# Targeting a specified mean nearest-neighbour distance in La2AlGa3Ni2 (Amm2) through control of biaxial strain in the (010) plane

The question addressed is which biaxial strain in the (010) plane brings the mean nearest-neighbour distance of La2AlGa3Ni2 (Amm2) to 2.6802 Å, within 0.0050 Å. Answers are obtained from PBE calculations carried out in CP2K. Calculations are available only at the following settings: -3, -1.5, 0, +1.5 and +3 %.

At 0 %, the initial calculation yields 2.6565 Å. So far the value is too low. It is known that stretching a crystal usually moves its atoms apart. The search therefore moves to +1.5 %, and the result is 2.6805 Å. This value satisfies the tolerance, and the search therefore ends. An interpolation between runs places the exact value of 2.6802 Å at approximately +1.48 %.